## Finding the biaxial strain in the (001) plane that gives Mn3Co2Ni (P4/mmm) the wanted strain normal to the plane

This search looks for the biaxial strain in the (001) plane that gives Mn3Co2Ni (P4/mmm) a strain normal to the plane of 0.855 %, within 0.200 %. All runs use PBE in VASP. The available settings are -1.6, -0.8, +0.8 and +1.6 %, and no others can be run.

We start at −1.6 % and get 1.717 %. Running −0.8 % next gives 0.831 %. The choice of side comes from the fact that a crystal that is stretched in a plane usually gets thinner across it, and the value before it was too high. This is close enough to the target of 0.855 %, which ends the search after two runs.